At which biaxial strain in the (110) plane does the density of KNbO3 (cubic perovskite) come to 4.628 g/cm³, within 0.007 g/cm³? I tried to answer this with PBE calculations in Quantum ESPRESSO. I could only run the calculations at -2.25, -1.5, -0.75 and 0 %, so the answer has to come from those settings.

I started at -1.5 % and got 4.677 g/cm³. So far the value was too high. It is well established that stretching a crystal usually lowers its density, so the next setting to try was -0.75 %, and it gave 4.630 g/cm³. Since this is within the tolerance, there was no need for another run.